For CaSO4 (Cmcm), the question is which thickness of a film with (001) faces brings the electron affinity to 1.41 eV, within 0.01 eV. Runs with LDA in SIESTA settle it. We are restricted to the settings 3.5, 7, 10.5 and 14 Å, since these are the only ones for which calculations can be run.

We begin at 14 Å and obtain 1.37 eV. Because the opening run used a setting at the end of the range and fell short, every remaining candidate lies on a single side of it. We take 7 Å next and obtain 1.41 eV. This lies within the tolerance of the target, so the search ends after two runs.